We want to find the shear strain between [010] and [001] at which ZrTiPb2O6 (Imm2) has a mean nearest-neighbour distance of 2.0456 Å, give or take 0.0007 Å. To get there, we run PBE in VASP. We can only run it at 0, +1.5, +3 and +4.5 %, so those are the settings to pick from.

First try: 0 %, which gives 2.0439 Å.

Here the first run already used the outermost setting and landed too low. With only one side left to try, we take +3 %, and the result is 2.0508 Å.

Somewhere between 0 % and +3 % is where we want to be. At +1.5 %, which lies in that range, we get 2.0476 Å.

No available setting hits the target. The results for 0 % and +1.5 %, which are next to each other, lie on either side of 2.0456 Å, but both fall outside the tolerance. The closest is 0 %, with 2.0439 Å. Linear interpolation between them gives about +0.7 %.